Choice of a crystal with a prescribed effective hole mass from crystals that contain zinc

Which of 10 crystals that contain zinc comes to an effective hole mass of 2.22 mₑ, within 0.08 mₑ? Calculations with r2SCAN in VASP 6.6.1, made one candidate at a time, answer this. Earlier calculations give the band gap for every candidate, as shown below.

\begin{tabular}{lrr}
\hline
candidate & structure & band gap (eV) \\
\hline
Zn7HgTe7Se & Pm & 0.996 \\
ZnBeCd3Te4Se & C222 & 1.405 \\
Mg2ZnCdSe4 & Cm & 1.997 \\
MgZn2HgTe4 & P-4m2 & 1.213 \\
MgZnSe2 & R3m & 2.236 \\
ZnIn4P4S & R3m & 0.989 \\
Zn5SeS4 & Imm2 & 2.389 \\
Zn6Te5S & P-4m2 & 1.650 \\
Zn3CdSi2Ge2O12 & P1 & 3.248 \\
ZnCuSn4O10 & Amm2 & 1.023 \\
\hline
\end{tabular}

Earlier results for crystals that contain zinc show that those with a larger band gap mostly have a larger effective hole mass, and I used this to guide the choice. I began with MgZnSe2, which gave 0.38 mₑ. With the result too low, a larger band gap was called for, and Zn3CdSi2Ge2O12 (3.248 eV) came next, giving 2.18 mₑ. With this result inside the tolerance, this crystal is the one sought, found after two runs.